Sought among 14 crystals of three elements: a Debye temperature of 874 K, within 10 K. Candidates are calculated one at a time with PET-MAD-S 1.6+D3(BJ) in UPET.

Below are the mean nearest-neighbour distances of all candidates, as calculated earlier.

| candidate | structure | mean nearest-neighbour distance (Å) |
|---|---|---|
| GaInAs2 | Amm2 | 2.4965 |
| BaSrBi | Imm2 | 3.4886 |
| GaRu2P | P2_1 | 2.3132 |
| Si3Sn3N8 | P-6 | 1.8142 |
| ZrSiSe | P4/nmm | 2.6806 |
| Nb4As3P | C2 | 2.5697 |
| In5As3P2 | Imm2 | 2.5717 |
| GaIn5P6 | P-4m2 | 2.5013 |
| Ga4AsP3 | Pm | 2.3583 |
| Mg3SbP | P3m1 | 2.6853 |
| Mg3Te2S | I-4m2 | 2.6276 |
| Cs2SnF6 | Fm-3m | 2.2536 |
| HfSi3O8 | P2/m | 1.8025 |
| NaAsF4 | R-3m | 2.1528 |

In earlier results for crystals of three elements, mean nearest-neighbour distances and Debye temperatures mostly move in opposite directions: a larger mean nearest-neighbour distance usually means a lower Debye temperature. This guides the choice.

For GaRu2P, the first candidate, Debye temperature is 404 K. Since the target is undershot, the next candidate is HfSi3O8, whose mean nearest-neighbour distance is smaller at 1.8025 Å, and it returns 867 K. Match found after two runs: this crystal meets 874 K within tolerance.